A search among crystals that contain aluminium for a given formation energy

The study searches 13 crystals that contain aluminium for one with a formation energy of -1.3818 eV/atom, within 0.0500 eV/atom. We compute the formation energy for one candidate after another, using PBE in Quantum ESPRESSO.

Earlier calculations give the volume per atom of each candidate, as the table lists.

```
candidate    structure  volume per atom (Å³)
YAl2InN4         P-42m                  13.6
Ti4Al2CN         P-3m1                  13.6
MgAl2SiO6        P-6m2                   9.9
Al3InSb3N          R3m                  25.1
Al2CuRh        Heusler                  13.5
Al4AsP2N           R3m                  18.8
Al4AsP3          P-43m                  21.5
AlRh         CsCl type                  13.5
Al3CuAg           P3m1                  16.5
ScAl5N6             R3                  11.2
Al2GaAs3         P-3m1                  19.1
TaAl2Pt         I4/mmm                  15.9
YScAl2Ga4N8      I-4m2                  12.6
```

The search draws on earlier results for crystals that contain aluminium, in which the formation energy is mostly higher where the volume per atom is larger. For MgAl2SiO6, the first candidate, we obtain a formation energy of -2.4623 eV/atom. Since the value lies below the target, we choose a larger volume per atom and calculate TaAl2Pt (15.9 Å³), which gives -0.3011 eV/atom. From a linear estimate, the target lies at a volume per atom of about 12.9 Å³. Among the candidates left, YScAl2Ga4N8 is closest with 12.6 Å³, giving -0.8408 eV/atom. Since the value lies above the target, we choose a smaller volume per atom and calculate ScAl5N6 (11.2 Å³), which gives -1.3962 eV/atom. The search therefore ends with this crystal after four runs.